# A wanted maximum atomic spin moment for Mn2CoNi (Pmmm): finding the right pressure

The task is to find the pressure at which Mn2CoNi (Pmmm) has a maximum atomic spin moment of 3.300 μB, within 0.010 μB. For this, calculations are made with r2SCAN in VASP 6.6.1. A different method, PBE, had been used to relax the crystal structures before these calculations were made. The choice of settings is limited, since a run can be set up only at 0, 4, 8 and 12 GPa.

The search is started at 0 GPa, where 3.470 μB is obtained. A value that is too high was found at the first setting, which lies at the edge of the available range. All remaining candidates are on one side of it. 8 GPa is therefore chosen, and the result is 3.293 μB. The result is close enough to the target, 3.300 μB, and no further runs are needed. In total, two runs were made.